Searching crystals that contain barium for a target density of states near the Fermi level

The goal is a density of states near the Fermi level of 0.46 states/eV per atom, within 0.07 states/eV per atom, found among 11 crystals that contain barium. The density of states near the Fermi level of each candidate is calculated in turn with PBE in CP2K 2026.2. For reference, the table below gives the volume per atom of the candidates, taken from earlier calculations.

| candidate | structure | volume per atom (Å³) |
|---|---|---|
| Ba2CaOsO6 | Fm-3m | 15.15 |
| BaSrTiRuO6 | F-43m | 12.85 |
| KBa6Sc | P-6m2 | 56.30 |
| Ba6NaSc | P-6m2 | 52.95 |
| BaNb3O6 | R3m | 12.83 |
| Ba2VSnO6 | P4/mmm | 13.88 |
| Ba2CaIrO6 | Fm-3m | 15.20 |
| Ba2SrIrO6 | Fm-3m | 16.32 |
| BaSrZrNbO6 | F-43m | 14.46 |
| BaCaGa4 | Pmmm | 27.11 |
| BaSrZn2Ge2 | P-6m2 | 27.24 |

Earlier results for crystals that contain barium show that those with a larger volume per atom mostly have a higher density of states near the Fermi level. We use this to choose the next candidate.

First up is BaNb3O6, with a density of states near the Fermi level of 0.37 states/eV per atom.

Since the result is too low, we turn to Ba2CaOsO6, which has a larger volume per atom (15.15 Å³). It gives 0.47 states/eV per atom.

This crystal meets the target, and we stop.